Our goal is a crystal with a minimum optical phonon frequency of 106 cm⁻¹, within 2 cm⁻¹, chosen from 9 crystals that contain osmium. The calculations use PBE in SIESTA 5.4.2, and we run them for one candidate at a time.

We already know the mean atomic mass of every candidate. It is shown in the table below.

```
candidate,structure,mean atomic mass (u)
OsSi,P2_13,109
OsSb2,Pnnm,145
OsP2,Pnnm,84
LuYMgOs,F-43m,120
LuYCuOs,F-43m,129
OsAs2,Pnnm,113
LuYAuOs,F-43m,163
LuYZnOs,F-43m,130
Ca2OsH6,Fm-3m,31
```

Among crystals that contain osmium, a higher mean atomic mass mostly goes together with a lower minimum optical phonon frequency, as earlier results show. This gives us a useful hint for choosing the next candidate. We start with OsP2, whose minimum optical phonon frequency comes out as 151 cm⁻¹. To bring the value down, a crystal with a higher mean atomic mass is needed. OsSb2, with a mean atomic mass of 145 u, gives 90 cm⁻¹. A linear estimate from the last two results suggests a mean atomic mass of about 129 u. Among the crystals still left, LuYCuOs is nearest, at 129 u. Its result is 106 cm⁻¹. Because this result is within the tolerance, this crystal is the one we were looking for.